Calculations with PBEsol, performed in VASP, were used to establish at which share of Bi replaced by As the lattice parameter a of Bi3SbTe3Se3 (single layer) came to 4.197 Å within a tolerance of 0.010 Å. No settings other than 0, 33.3, 66.7 and 100 % could be used for the runs.

The first run, at 33.3 %, gave 4.102 Å.

Being too low, the result called for a second run, since one run alone did not indicate the direction. At 0 %, the value was 4.200 Å.

This value satisfied the tolerance set for the target, and the search finished after two runs in total.

Interpolation between the runs indicated that exactly 4.197 Å would be reached at about 1.0 %.